To determine which of 13 crystals of space group P-3m1 that contain gold has a Young's modulus of 61.89 GPa (tolerance 2.00 GPa), successive PBEsol calculations were performed in the unnamed code, one candidate at a time.

The table below gives the mean nearest-neighbour distance of every candidate as known from previous calculations.

```
candidate,mean nearest-neighbour distance (Å)
CuAu5Sn6,2.75
Cu3AuSn4,2.60
In2Au2Sn,2.81
CoAuSn2,2.60
InAg2Au,2.87
AuRhSn2,2.70
InAuPd2,2.74
InCu2Au,2.66
CdAg2Au,2.89
AgAuSn2,2.80
In2CuAu,2.65
CuAuGe2,2.53
CuAu2Sn3,2.70
```

The selection relied on a trend seen in earlier results for crystals of space group P-3m1 that contain gold, in which a larger mean nearest-neighbour distance usually accompanies a lower Young's modulus.

The first candidate, CoAuSn2, gave a Young's modulus of 127.17 GPa.

The result lies above the target. The next candidate, InAg2Au, has a larger mean nearest-neighbour distance (2.87 Å) and gave 56.07 GPa.

Since the value was too low, In2Au2Sn was calculated next, its mean nearest-neighbour distance of 2.81 Å being smaller. The result was 26.88 GPa.

Against expectation, In2Au2Sn took the value further from the target. The mean nearest-neighbour distance therefore does not determine the outcome on its own, and the search proceeded. To raise the value, a candidate with a smaller mean nearest-neighbour distance was selected. InCu2Au, with 2.66 Å, gave 61.49 GPa.

This crystal thus satisfies the target of 61.89 GPa and concludes the search.